**Search over pressure for a given lattice parameter b in Co4Si3Ge (P2_1)**

At which pressure does the lattice parameter b of Co4Si3Ge (P2_1) reach 4.455 Å, within 0.003 Å? This is answered with GFN1-xTB calculations in tblite. Calculations can be carried out only at the following settings: 0, 2.5, 5, 7.5 and 10 GPa.

The first run, at 0 GPa, gives 4.525 Å.
Because pressure usually shortens the lattice parameters, a value that is too high indicates which side to search next. The choice is 2.5 GPa, giving 4.506 Å.
Next, a linear estimate through the last two runs gives about 9.2 GPa, so the run is made at 10 GPa, the nearest available. It gives 4.456 Å.
That result lies within the tolerance, so the search stops here after three runs.